This workflow searches for the pressure that brings the minimum optical phonon frequency of MgTiO3 (R-3) to 217.92 cm⁻¹ (tolerance 0.50 cm⁻¹). Each run is a PET-OMAD-S calculation in UPET. Runs are possible at 0, 2.5, 5 and 7.5 GPa and at no other setting.

A first calculation at 0 GPa returns 214.06 cm⁻¹. With the first run at the limit of the range giving too low a value, the remaining settings all lie on one side of it. Of these, 5 GPa is taken next. The result is 221.37 cm⁻¹.

Drawing a straight line through the two most recent points suggests about 2.6 GPa. The closest setting that can be used is 2.5 GPa, yielding 218.07 cm⁻¹. This lies within the tolerance, so the search ends.